Calculations with r2SCAN in the unnamed code are used to establish the strain along [0001] under uniaxial stress that gives WSiGe (P3_212) a uniaxial stress of −5.172 GPa, to within 0.500 GPa. Only the settings -1.5, -0.75, +0.75 and +1.5 % can be used for runs.

The first run, at +0.75 %, gives 2.309 GPa. So far the value is too high. It is known that more stretching needs more tensile stress, and the search is therefore moved to −0.75 %, where −2.402 GPa results. A straight line through the last two runs reaches the target at about −1.63 %. The nearest available setting, −1.5 %, gives −5.002 GPa. Agreement with the target within the tolerance is reached, and the search is closed, three runs having been made.

The calculations referred to above are collected in the table that follows, listed in sequence.

| strain (%) | uniaxial stress (GPa) |
|---|---|
| 0.75 | 2.309 |
| −0.75 | −2.402 |
| −1.5 | −5.002 |